# Ionisation energy among sheets that contain hafnium

This entry seeks, among 10 sheets that contain hafnium, one with an ionisation energy of 6.4 eV, within 0.1 eV. The ionisation energy is calculated for one candidate at a time with PBE in SIESTA.

Below, the band gap of each candidate is given as found in earlier calculations.

```json
[
  {"candidate": "HfPtSe4", "band gap (eV)": 0.88},
  {"candidate": "HfPtSe2S2", "band gap (eV)": 0.50},
  {"candidate": "Zr2HfTeSe5", "band gap (eV)": 0.15},
  {"candidate": "HfSn3Se8", "band gap (eV)": 0.26},
  {"candidate": "Hf3Se2S4", "band gap (eV)": 0.94},
  {"candidate": "ZrHfTiSe6", "band gap (eV)": 0.20},
  {"candidate": "HfS2", "band gap (eV)": 1.28},
  {"candidate": "HfSnS4", "band gap (eV)": 0.31},
  {"candidate": "ZrHfPt2Se8", "band gap (eV)": 0.87},
  {"candidate": "Zr3HfS8", "band gap (eV)": 1.15}
]
```

In earlier results for sheets that contain hafnium, crystals whose band gap is larger mostly had a higher ionisation energy. The search follows this rule within the family.

The search opens with ZrHfTiSe6, whose ionisation energy comes out as 5.4 eV. The value is below the target. A candidate with a larger band gap, Zr3HfS8 at 1.15 eV, gives 6.4 eV. This is the crystal the search was looking for, found after two runs.